**Selection among crystals that contain cadmium by minimum optical phonon frequency**

To identify which of 12 crystals that contain cadmium has a minimum optical phonon frequency of 60.3 cm⁻¹ within 2.0 cm⁻¹, we compute the minimum optical phonon frequency of individual candidates sequentially with r2SCAN in the unnamed plane-wave code.

For each candidate, the volume per atom has been determined in earlier calculations. These values are collected below.

\begin{tabular}{lrr}
\hline
candidate & structure & volume per atom (Å³) \\
\hline
CdSnPb2Se4 & R3m & 27.232 \\
Zn2Cd2TeSe2S & P3m1 & 26.285 \\
MgZnCd2Te4 & Amm2 & 33.131 \\
CdCu2SnSe4 & I-42m & 24.550 \\
Ca2CdSe2F2 & P-4m2 & 19.958 \\
CdSiAs2 & I-42d & 23.946 \\
K2SrCdSb2 & Pmc2\_1 & 33.882 \\
CsCdF3 & cubic perovskite & 17.939 \\
MgCd2HgSe4 & I-42m & 28.329 \\
Zn2CdSe3 & P3m1 & 24.690 \\
CdCo6Hg2Si3 & Cmmm & 12.534 \\
Ca2CdO3 & P-3m1 & 13.475 \\
\hline
\end{tabular}

The choice of the next candidate is informed by earlier results for crystals that contain cadmium, in which the minimum optical phonon frequency tends to be lower where the volume per atom is larger. The initial candidate, CdCo6Hg2Si3, returns a minimum optical phonon frequency of 78.1 cm⁻¹. With the result too high, CsCdF3 is selected for its larger volume per atom (17.939 Å³). Its calculated value is 84.8 cm⁻¹. For CsCdF3, the value departed from the target against expectation, so the volume per atom alone does not determine the outcome. The search proceeds nonetheless. With the result too high, CdCu2SnSe4 is selected for its larger volume per atom (24.550 Å³). Its calculated value is 47.9 cm⁻¹. A straight line through the last two results places the target at a volume per atom of about 22.328 Å³. Among the remaining candidates, CdSiAs2 (23.946 Å³) comes closest and gives 51.0 cm⁻¹. The result being too low, the search proceeds to Ca2CdSe2F2, whose volume per atom of 19.958 Å³ is smaller. It returns 60.6 cm⁻¹. This crystal is therefore the one sought, and the search ends after five runs.